Here the aim is to adjust the pressure until the band gap of Al2GaInN4 (P-6m2) comes within 0.01 eV of 1.49 eV. Each run is a calculation with PBEsol in VASP. It should be kept in mind that runs are possible at 0, 2, 4, 6 and 8 GPa and at no other settings.

We begin at 0 GPa and obtain 1.33 eV. With the first run at an end of the range and its result too low, the remaining candidates lie on one side. 4 GPa is run next and gives 1.41 eV. A straight line through the last two results reaches the target at about 8.0 GPa. The nearest available setting is 8 GPa, which gives 1.50 eV. The result meets the target of 1.49 eV within the tolerance, and no further runs are needed.